Screening crystals of space group P-3m1 for a target effective hole mass

This search looks among 11 crystals of space group P-3m1 for one with an effective hole mass of 0.6 mₑ, within 0.1 mₑ. Candidates are calculated one by one with PBE in CP2K. We start from known values of the band gap. Earlier calculations give them for all candidates, as listed below.

```
candidate	band gap (eV)
LaScO3	3.048
BaSrMg4Sb4	0.992
Y2O3	4.126
BaSr2Hf3O9	3.671
SrMg2N2	1.666
Lu2GaInO6	1.188
LaScAl2O6	3.499
CsAu3O2	1.829
HfTiO4	3.414
LaYAl2O6	3.414
Mg4ZnCdO6	1.896
```

We choose candidates using a trend in earlier results for crystals of space group P-3m1. In these, the effective hole mass is mostly larger when the band gap is larger.

The search begins with BaSr2Hf3O9. Its effective hole mass is 1.2 mₑ.

Since the value is too high, we move to a smaller band gap. The candidate is LaScO3 (3.048 eV), which gives 4.4 mₑ.

LaScO3 does not follow the rule of thumb. Its result lies further from the target, which shows that the band gap is not all that counts. The search continues. Since the value is too high, we move to a smaller band gap. The candidate is BaSrMg4Sb4 (0.992 eV), which gives 0.2 mₑ.

A straight line through the last two results puts the target at a band gap of about 1.188 eV. Of the candidates left, Lu2GaInO6 comes nearest, with 1.188 eV. It gives 0.5 mₑ.

The value fits the target within the tolerance. The search ends after four runs.